Which strain along [001] under uniaxial stress brings GaInCu2Te4 (I-4) to the target volume per atom?

We want the strain along [001] under uniaxial stress that brings the volume per atom of GaInCu2Te4 (I-4) to 28.27 Å³, allowing 0.01 Å³ either way. Calculations with PET-MAD-S 1.6+D3(BJ) in UPET 0.3.1 settle this. Calculations are only available at the following settings: -1.5, 0, +1.5 and +3 %.

We start at +3 %, which gives 28.46 Å³. So far the result is too high. We know that stretching a crystal usually gives it more volume, and that points the search toward 0 %. The run with 0 % gave 28.27 Å³. That falls within the tolerance, which finishes the search after two runs.